The aim is to establish the pressure for which the volume per atom of ZrReTe2S2 (P-6m2) lies within 0.05 Å³ of 22.10 Å³. To this end, runs at several settings were made with r2SCAN+D3(BJ) in GPAW. The available settings are restricted to 0, 0.5, 1, 1.5 and 2 GPa, and no intermediate values can be computed.

The search begins at 0 GPa, where the value obtained is 22.74 Å³.
At this stage the result is too high. It is known that pressure lowers the volume per atom, and the search therefore moves to 0.5 GPa, where the value is 22.42 Å³.
On a linear estimate from the preceding two runs, the target should be met near 1.00 GPa. The next run is at 1 GPa, the nearest setting available, and gives 22.13 Å³.
This result agrees with the target of 22.10 Å³ within the tolerance, and the search ends after three runs.